The target is a minimum direct gap of 2.62 eV with a tolerance of 0.06 eV, among 11 crystals of space group R-3m that contain nitrogen. Calculations use r2SCAN+rVV10 in VASP, one candidate at a time. Structure relaxation had been done beforehand with PBE. The candidates and their known mean atomic masses:

```
candidate	mean atomic mass (u)
Y6ScInN8	50.33
Si5GeN8	23.22
Sc8AlInN10	32.08
ScGa6InN8	43.14
Sc8AlBN10	26.88
Hf5SiN8	73.76
ZrSi5N8	24.55
Ti5SiN8	27.11
ScAlN2	24.99
Y2Sc5N7	35.76
Zr5SiN8	42.59
```

Earlier results for crystals of space group R-3m that contain nitrogen show that those with a higher mean atomic mass mostly have a smaller minimum direct gap. This guides the choice.

1. The first candidate is Y2Sc5N7, with a minimum direct gap of 1.09 eV.
2. The value is too low. Moving to a lower mean atomic mass, we take Si5GeN8, whose mean atomic mass is 23.22 u, and obtain 2.87 eV.
3. A straight line through the last two results puts the target at a mean atomic mass of about 24.98 u. Of the remaining candidates, ScAlN2 comes nearest (24.99 u) and gives 1.96 eV.
4. This is too low, so the next candidate has a lower mean atomic mass: ZrSi5N8, at 24.55 u. It gives 2.10 eV.

The search is complete without a hit. Its guiding rule, applied to the results, places the mean atomic mass of the wanted crystal between 23.22 u and 24.55 u. All untried candidates fall outside this window. The closest value, 2.87 eV, was found for Si5GeN8.